This report tracks a search for the strain along [001] under uniaxial stress that brings the maximum atomic spin moment of FeBiI (Pmn2_1) to 1.728 μB within 0.007 μB, using PBEsol in GPAW. Calculations can be run at -2.25, -1.5, -0.75 and 0 % and at no other settings.

The first result, at 0 %, is 1.802 μB. Since the first run, at an extreme setting, came out too high, settings on only one side are left. Next: -0.75 %, giving 1.776 μB. The last two runs, joined by a straight line, point to about -2.13 %. The nearest setting available is -2.25 %, which gives 1.715 μB. The results at -2.25 % and -0.75 % bracket the target. A run at -1.5 %, between the two, gives 1.748 μB. Neither -2.25 % nor -1.5 %, adjacent among the available settings, comes within tolerance of the target, although 1.728 μB lies between their results. The nearer one is -2.25 % (1.715 μB). Interpolating linearly, the target would be reached at about -1.95 %.

Summary of all runs so far, in the order they were made:

```
strain (%)  max. spin moment of an atom (μB)
0                                      1.802
-0.75                                  1.776
-2.25                                  1.715
-1.5                                   1.748
```